Target: a density of 6.381 g/cm³ for Sn3Se2S (P-3m1), within 0.020 g/cm³, to be reached by adjusting the pressure. Runs use PBEsol in GPAW 26.7.0. Calculations are available at 0, 1.5, 3 and 4.5 GPa and at no other settings.

At 3 GPa the result is 6.261 g/cm³. Pressure raises the density. With the current value too low, that points to 4.5 GPa, which gives 6.392 g/cm³. Target reached within the tolerance after two runs, so no further runs are needed. Exactly 6.381 g/cm³ would need about 4.37 GPa, interpolated between the runs.